The goal is a transverse strain of -0.330 % for Si4GeSn2C5 (Pm), within 0.070 %, by adjusting the strain along [100] under uniaxial stress. The runs below were done with PBEsol in GPAW. Only the following settings can be run: -2.4, -1.2, +1.2 and +2.4 %.

A first run at -1.2 % comes out at 0.360 %. So far the result is too high, and because a crystal that is stretched in one direction usually shrinks across it, the search moves to +2.4 %. That run gives -0.658 %. Fitting a straight line to the last two runs gives roughly +1.2 %. Taking the nearest available setting, +1.2 %, the result is -0.341 %. That is within tolerance of the target, so the search stops here.